Search for a target heat capacity at 300 K among crystals that contain bromine

Which of 10 crystals that contain bromine has a heat capacity at 300 K of 26.4 J/(K·mol of atoms), within 0.1 J/(K·mol of atoms)? The heat capacity at 300 K is calculated for one candidate at a time with PET-OMAD-S in UPET. The volume per atom of each candidate, known from earlier calculations, is listed below.

| candidate | volume per atom (Å³) |
|---|---|
| BaSr3Br2N2 (Pm) | 25.0 |
| Na4BrCl3 (Pm-3m) | 23.1 |
| Li4BrCl3 (Pm-3m) | 17.2 |
| SrCaBrN (P2/m) | 22.0 |
| Rb3KBr4 (Pm-3m) | 39.0 |
| RbKBr2 (P4/mmm) | 37.8 |
| NaBr (rock salt) | 26.1 |
| LiBr (rock salt) | 19.8 |
| K4BrCl3 (Pm-3m) | 31.7 |
| Sr2H2BrCl (P4mm) | 19.9 |

Candidates are selected according to a trend among crystals that contain bromine: earlier results show that a larger volume per atom mostly goes with a higher heat capacity at 300 K.

LiBr is taken first and gives 25.0 J/(K·mol of atoms). Since the value is too low, BaSr3Br2N2 follows, with its larger volume per atom of 25.0 Å³. The result is 24.3 J/(K·mol of atoms). BaSr3Br2N2 moves the result away from the target, so more than volume per atom matters. To raise the result, K4BrCl3, with a larger volume per atom of 31.7 Å³, is calculated next: 25.9 J/(K·mol of atoms). Too low, so the search turns to a larger volume per atom, choosing RbKBr2 (37.8 Å³), which gives 26.2 J/(K·mol of atoms). To raise the result, Rb3KBr4, with a larger volume per atom of 39.0 Å³, is calculated next: 26.4 J/(K·mol of atoms). This meets the target of 26.4 J/(K·mol of atoms) within the tolerance, so the crystal is the one looked for.